Which pressure yields a minimum direct gap of 6.257 eV (within 0.010 eV) for SiO2 (P3_221)? We answer with LDA calculations in VASP. Runs are possible at 0, 1.5, 3 and 4.5 GPa, and at no other setting.

At 1.5 GPa, the first calculation yields 6.135 eV. That is too low, and one run does not show which way to go, so we try 4.5 GPa. It gives 6.261 eV. That is close enough to the target 6.257 eV, and the search ends. It takes two runs in total. If we interpolate between the runs, the value reaches exactly 6.257 eV at about 4.40 GPa.